Screening films that contain phosphorus for a chosen surface energy

Our task is to find, among 12 films that contain phosphorus, a crystal with a surface energy of 1.007 J/m², within 0.070 J/m². Each candidate is calculated in turn with LDA, using SIESTA.

The following table summarises the mean nearest-neighbour distance for all candidates, as obtained in earlier calculations.

```
candidate	crystal structure	film	mean nearest-neighbour distance (Å)
NaSnP(11-20)	P6_3mc	3.8 Å	2.582
Ga3As2P(11-20)	P3m1	5.9 Å	2.388
InP(10-10)	wurtzite	7.3 Å	2.490
Na3P(0001)	P6_3/mmc	8.8 Å	2.835
AlP(11-20)	NiAs type	8.9 Å	2.422
Ba2PCl(11-20)	R-3m	9.1 Å	3.022
Al4PN3(11-20)	P3m1	6.5 Å	1.882
Ca4SbPO(100)	I4mm	4.5 Å	2.471
WP(100)	Pnma	5.7 Å	2.416
Ga3AsP2(010)	Imm2	17.5 Å	2.356
VP(11-20)	NiAs type	11.0 Å	2.315
BaNiAgP2(100)	I-4m2	4.1 Å	2.398
```

For films that contain phosphorus, earlier results suggest that the mean nearest-neighbour distance and the surface energy tend to move in opposite directions: a larger mean nearest-neighbour distance mostly comes with a lower surface energy. This helps us choose among the candidates.

For the first candidate, InP(10-10), the surface energy comes to 0.687 J/m².

As the last result is too low, we pick Ga3AsP2(010), whose mean nearest-neighbour distance of 2.356 Å is smaller, and find 1.007 J/m².

This crystal thus meets the target of 1.007 J/m² within the tolerance, and the search is complete after two runs.